The density of ThB6 (Pm-3m) should come to 7.04 g/cm³, within 0.02 g/cm³. The biaxial strain in the (001) plane that achieves this is sought with MACE-MPA-0 in MACE. The available settings are -1.6, -0.8, 0, +0.8 and +1.6 %, and nothing in between can be run.

Run one: 0 %, giving 7.13 g/cm³. Current value: too high. It is known that stretching a crystal usually lowers its density. Accordingly, +1.6 % comes next and gives 6.96 g/cm³. From the last two runs, a linear estimate gives roughly +0.85 %. +0.8 % is the nearest setting on offer, and it yields 7.05 g/cm³. Close enough to 7.04 g/cm³. The search stops after three runs.